Target: a mean nearest-neighbour distance of 2.370 Å (within 0.003 Å) for ZnCd3S4 (P-43m). The pressure is varied and each setting is calculated with r2SCAN in GPAW. The entries for this crystal cover 0, 1.5, 3, 4.5 and 6 GPa and no other settings.

Starting at 3 GPa, the run gives 2.386 Å.

The value so far is too high. Since pressure usually brings the atoms closer together, the next run uses 6 GPa, which gives 2.357 Å.

Drawing a straight line through the last two runs puts the target near 4.7 GPa. The closest available setting is 4.5 GPa, which gives 2.371 Å.

With this run the target of 2.370 Å is reached within the tolerance, after three runs in all.